The goal is an effective electron mass of 0.287 mₑ, within 0.009 mₑ. The candidates are 10 crystals that contain hydrogen. We calculate them one after the other with PBE+D3(BJ), using CP2K. We did not relax the structures with the same method. The relaxation was done before, with PBEsol.

Earlier calculations give the band gap of each candidate. The table lists them.

| candidate | structure | band gap (eV) |
|---|---|---|
| Mg3CdH6F2 | Amm2 | 2.755 |
| Li4H3Cl | Pm-3m | 4.177 |
| CaLiSnHO4 | P2_1 | 2.810 |
| Ag2HIO | Pnma | 1.259 |
| CaLiSiHO4 | P2_1 | 5.038 |
| CsKH2F4 | I422 | 6.601 |
| Mg3CdH2F6 | C2/m | 5.055 |
| CaLiGeHO4 | P2_1 | 4.021 |
| Ba3Al3SiGe2H3 | R3 | 0.674 |
| NaP2HO6 | R32 | 1.769 |

This rule holds for crystals that contain hydrogen in earlier results: if the band gap is larger, the effective electron mass is mostly larger too. It guides the search.

1. Candidate 1 is CaLiSnHO4. We get an effective electron mass of 0.457 mₑ.
2. Too high. We move to a smaller band gap and choose Ag2HIO, whose band gap is 1.259 eV. The result is 0.293 mₑ.

This matches the target of 0.287 mₑ. The search ends here.